Selecting among films with (100) faces by electron affinity

Calculations with PBEsol in GPAW 26.7.0 are used to find, among 8 films with (100) faces, one whose electron affinity is 3.689 eV within 0.080 eV. Candidates are taken one at a time.

For each candidate, the band gap is already known from previous calculations and is tabulated below.

```
candidate      crystal structure    film  band gap (eV)
SnPb2Se3(100)             I4/mmm   4.3 Å           1.18
Al3BiAs2(100)              I-4m2   8.3 Å           0.39
HfWO4(100)                  P2_1   9.8 Å           0.31
Ga2AsCl(100)              Pmn2_1   4.0 Å           1.17
CdO(100)                P4_2/mnm  12.2 Å           0.21
ZrO2(100)               P4_2/nmc   3.6 Å           3.55
Si2GeC(100)               Pmn2_1  10.1 Å           0.27
K2PtH4(100)               I4/mmm   8.5 Å           2.65
```

Earlier results for films with (100) faces show that those with a larger band gap mostly have a smaller electron affinity. This trend, which holds for films with (100) faces, guides the choice of candidates.

The first calculation, for Si2GeC(100), yields 4.630 eV.

The result is above the target, which points to a crystal with a larger band gap. SnPb2Se3(100), whose band gap is 1.18 eV, gives 3.556 eV.

A linear estimate from the last two results places the target at a band gap of about 1.07 eV. The nearest remaining candidate is Ga2AsCl(100), at 1.17 eV, which yields 4.097 eV.

The search ends here without a result. By the rule applied and the data gathered, the band gap of the wanted crystal ought to lie between 1.17 eV and 1.18 eV. No remaining candidate has a value in this window. The closest approach was 3.556 eV, for SnPb2Se3(100).